Sought is a crystal among 13 crystals of space group P-6m2 that contain nitrogen whose longitudinal speed of sound is 8.293 km/s (within 0.080 km/s). Candidates are calculated one after the other with PBE, using VASP.

Known values of mean atomic mass for all candidates are given in the following table.

```
candidate  mean atomic mass (u)
Ta2Nb3N5                   71.1
Ti2NCl                     36.3
ZrHfN2                     74.4
HfNbN2                     74.9
TiNbN2                     42.2
Zr3MoN4                    53.2
TaNbN2                     75.5
HfTiN2                     63.6
Sc3AlN4                    27.2
Nb2MoCN2                   53.6
HfMoN2                     75.6
TiMoN2                     43.0
ZrVN2                      42.5
```

Earlier results for crystals of space group P-6m2 that contain nitrogen show that those with a higher mean atomic mass mostly have a lower longitudinal speed of sound. This was used to guide the choice of candidates.

Ta2Nb3N5 is calculated first, and its longitudinal speed of sound comes out as 7.613 km/s.

The value lies below the target, and a candidate with a lower mean atomic mass is taken: Nb2MoCN2 (53.6 u), which gives 8.314 km/s.

Since the result lies within the tolerance of the target, the search among the crystals is ended here, after two runs.